Objective: a minimum direct gap of 1.368 eV ± 0.008 eV for AlGaIn2S6 (P-6m2), reached by adjusting the pressure. Method: HSE06@PBE, run in GPAW. The crystal structures were relaxed with r2SCAN beforehand. No settings other than 0, 0.5, 1, 1.5 and 2 GPa can be run.

Run 1 at 0 GPa: 1.206 eV. With 0.5 GPa, the next run gives 1.247 eV. This follows from the first run, which used the outermost setting and returned a value that was too low, so only one side of the range was left to search.

By a linear estimate the target lies at about 1.98 GPa. The nearest setting, 2 GPa, is run next and gives 1.366 eV. This agrees with the target within tolerance, which ends the search.